## Finding a wanted electron affinity among single layers

The task is to find which of 10 single layers has an electron affinity of 2.5 eV, within 0.1 eV. The electron affinity is calculated for one candidate at a time, with PBEsol in Quantum ESPRESSO 7.5. All structures had first been relaxed with rev-vdW-DF2. The band gap of every candidate is known from earlier calculations. It is listed below.

```
candidate  band gap (eV)
GeSnSe2             0.78
PbBr2               2.76
GeSnSeS             0.66
GeSnS2              0.93
SnO                 2.96
PbO                 2.65
GeBi2Te4            0.94
GeS                 1.56
WTe2                1.12
BN                  4.64
```

The candidates are single layers. For such single layers, earlier results link a larger band gap with a smaller electron affinity in most cases. The choice relies on this link.

The first candidate is PbBr2. Its electron affinity comes out at 4.3 eV. The result is above the target. So a crystal with a larger band gap comes next: BN, at 4.64 eV. It yields 1.3 eV. The value falls short. A smaller band gap should help. SnO has 2.96 eV and gives 2.5 eV. It matches the target of 2.5 eV. The search stops after three runs.